# Which of the crystals that contain barium reaches the wanted Debye temperature

The goal is to find, among 8 crystals that contain barium, one with a Debye temperature of 319.05 K ± 4.00 K. Each candidate is calculated with PBEsol in VASP 6.6.1. The candidates and their known mean atomic masses are listed here.

| candidate | mean atomic mass (u) |
|---|---|
| BaSr2O3 (Cmcm) | 60.1 |
| BaCaS2 (P4/mmm) | 60.4 |
| Ba3SrTe4 (Pm-3m) | 126.3 |
| BaLi2GeSe4 (I-42m) | 67.5 |
| BaSnS2 (R-3m) | 80.0 |
| BaZrO3 (cubic perovskite) | 55.3 |
| Ba3GeO (Pm-3m) | 100.1 |
| BaMgSi (P4/nmm) | 63.2 |

Among crystals that contain barium, a higher mean atomic mass has mostly gone with a lower Debye temperature in earlier results. The search uses this to pick candidates. We start with BaSr2O3. Its Debye temperature comes out as 341.51 K. Too high. The next candidate, BaLi2GeSe4, has a higher mean atomic mass of 67.5 u and gives 231.56 K. Joining the last two results by a straight line gives a mean atomic mass of about 61.6 u. BaCaS2, with 60.4 u, is nearest among those left and yields 318.30 K. This is the crystal the search was looking for.